Target: a lattice parameter c of 18.9891 Å for Si3Ge (R3m), within 0.0100 Å. The setting to vary is the pressure. All runs use PET-OMAD-S in UPET. The search is limited to 0, 1, 2, 3 and 4 GPa. Runs cannot be made at any other setting.

The first run is at 4 GPa. It gives 18.7146 Å. So far the result is too low. Since pressure usually shortens the lattice parameters, the search moves to 2 GPa. That run gives 18.8453 Å. The last two runs define a straight line. It meets the target near -0.2 GPa. The run is made at 0 GPa, the nearest setting, and gives 18.9911 Å. The target is met. The search ends here, after three runs.